**Finding a crystal with a given band gap among crystals of space group Fm-3m**

Which of 13 crystals of space group Fm-3m has a band gap of 1.3 eV, within 0.1 eV? We calculated the band gap with PBEsol in VASP 6.6.1, one candidate at a time.

For each candidate, the formation energy is known from earlier calculations, as shown in the following table.

```json
[
  {"candidate": "Sr2FeWSe6", "formation energy (eV/atom)": -0.674},
  {"candidate": "Ca2AlSbO6", "formation energy (eV/atom)": -2.601},
  {"candidate": "Ca2FeH6", "formation energy (eV/atom)": -0.623},
  {"candidate": "CrHg6", "formation energy (eV/atom)": 0.202},
  {"candidate": "K2NaGaCl6", "formation energy (eV/atom)": -1.623},
  {"candidate": "Cs3ScBr6", "formation energy (eV/atom)": -1.902},
  {"candidate": "Ru3Si", "formation energy (eV/atom)": 0.025},
  {"candidate": "Zr3V", "formation energy (eV/atom)": 0.184},
  {"candidate": "Sr2OsH6", "formation energy (eV/atom)": -0.629},
  {"candidate": "SrInPb2O6", "formation energy (eV/atom)": -0.880},
  {"candidate": "Cs2NaYCl6", "formation energy (eV/atom)": -2.196},
  {"candidate": "Ag3Sn", "formation energy (eV/atom)": -0.008},
  {"candidate": "K2MnF6", "formation energy (eV/atom)": -2.709}
]
```

The choice of candidates followed a trend from earlier results for crystals of space group Fm-3m. In these, the band gap mostly falls as the formation energy rises.

For Sr2OsH6, the first candidate, the band gap is 2.3 eV. The value is too high. The next candidate, Ru3Si, has a higher formation energy of 0.025 eV/atom and gives 0.0 eV. A linear estimate places the target near a formation energy of -0.345 eV/atom. The closest remaining candidate is Ca2FeH6, with -0.623 eV/atom, which gives 1.3 eV. It is therefore the crystal we were looking for. The search took three runs.